## Search for the biaxial strain in the (001) plane that gives SrCa3Zn2N4 (Amm2) a target minimum direct gap

At which biaxial strain in the (001) plane does SrCa3Zn2N4 (Amm2) have a minimum direct gap of 1.138 eV? A deviation of up to 0.004 eV is accepted. The search uses r2SCAN calculations run in VASP. The set of accessible settings is limited to -0.75, 0, +0.75 and +1.5 %.

The search starts at 0 %. The result is 1.172 eV.

This is above the target. A second point is needed to see the trend. It is taken at -0.75 % and gives 1.140 eV. This value is within the tolerance around the target of 1.138 eV. The search is complete after two runs.